### Selecting a crystal with a target formation energy from crystals that contain tellurium

The question addressed here is which of 10 crystals that contain tellurium has a formation energy of -1.61 eV/atom, within 0.02 eV/atom. The formation energy is calculated with rev-vdW-DF2 in VASP for one candidate at a time. As a starting point, the table below collects the mean nearest-neighbour distance of each candidate, as obtained in earlier calculations.

```
candidate      structure  mean nearest-neighbour distance (Å)
TiPbTeO2            Pmm2                                2.244
W3MoTe4Se4            Pm                                2.607
TiMo3Te4Se4           Pm                                2.613
Bi2Sb2Te3SeS2         Cm                                2.845
WMoTeSe3            C2/m                                2.573
AlCuTe2             Amm2                                2.711
GeSb2Te3Se            Pm                                2.926
Ga2In2Te2SeS          Cm                                2.559
NbMo3Te8           P-6m2                                2.750
W2TeS3            Pmn2_1                                2.466
```

Among crystals that contain tellurium, a larger mean nearest-neighbour distance has mostly gone together with a higher formation energy in earlier results, which provides a guide for the search.

Starting with Ga2In2Te2SeS, the calculation gives a formation energy of -0.40 eV/atom. The result lies above the target, so the next candidate should have a smaller mean nearest-neighbour distance. This is TiPbTeO2, whose mean nearest-neighbour distance is 2.244 Å, and it yields -1.60 eV/atom. The search therefore ends with this crystal, which matches the target of -1.61 eV/atom after two runs.